The search covers 13 crystals of two elements, with the goal of a density of 8.0 g/cm³ to within 0.6 g/cm³. Candidates are calculated one by one with PET-OMAD-S as implemented in UPET 0.3.1.

For all candidates, the mean atomic mass is available in advance, as shown below.

```json
[
  {"candidate": "MgPb", "structure": "R-3m", "mean atomic mass (u)": 115.75},
  {"candidate": "CuAg", "structure": "P3m1", "mean atomic mass (u)": 85.71},
  {"candidate": "Ti5V", "structure": "P-62m", "mean atomic mass (u)": 48.38},
  {"candidate": "Ti3Ir", "structure": "Pm-3n", "mean atomic mass (u)": 83.96},
  {"candidate": "WC", "structure": "wurtzite", "mean atomic mass (u)": 97.93},
  {"candidate": "Rb3As", "structure": "P6_3/mmc", "mean atomic mass (u)": 82.83},
  {"candidate": "SrSi2", "structure": "CdI2 type", "mean atomic mass (u)": 47.93},
  {"candidate": "HgSe2", "structure": "Pa-3", "mean atomic mass (u)": 119.51},
  {"candidate": "In2Bi", "structure": "P6_3/mmc", "mean atomic mass (u)": 146.21},
  {"candidate": "TiB2", "structure": "P6/mmm", "mean atomic mass (u)": 23.16},
  {"candidate": "HfIr3", "structure": "Cu3Au type", "mean atomic mass (u)": 188.79},
  {"candidate": "TiW7", "structure": "Pm-3", "mean atomic mass (u)": 166.84},
  {"candidate": "AgPt3", "structure": "I4/mmm", "mean atomic mass (u)": 173.28}
]
```

Earlier results for crystals of two elements show that those with a higher mean atomic mass mostly have a higher density. This guides the choice of candidates.

1. For the first candidate, AgPt3, the calculated density is 18.8 g/cm³.
2. Since the result is above the target, a crystal with a lower mean atomic mass is chosen next. This is Rb3As, whose mean atomic mass is 82.83 u, and its result is 3.3 g/cm³.
3. A linear estimate from the last two results suggests a mean atomic mass of roughly 110.26 u. The closest remaining candidate is MgPb (115.75 u), which yields 7.5 g/cm³.

Since this result is within the tolerance of the target value, the search among the candidates is complete.